The task is to find the biaxial strain in the (001) plane at which SiO2 (C2/c) has a mean nearest-neighbour distance of 1.633 Å, to within 0.001 Å. The calculations use PET-OMat-S in UPET. The calculations can be set up for the following settings and no others: 0, +0.75, +1.5 and +2.25 %.

Starting at 0 % gives 1.626 Å. The value so far is too low. Since stretching a crystal usually moves its atoms apart, the next run uses +1.5 %. It gives 1.632 Å. The deviation from the target of 1.633 Å is within the tolerance, so no further runs are needed.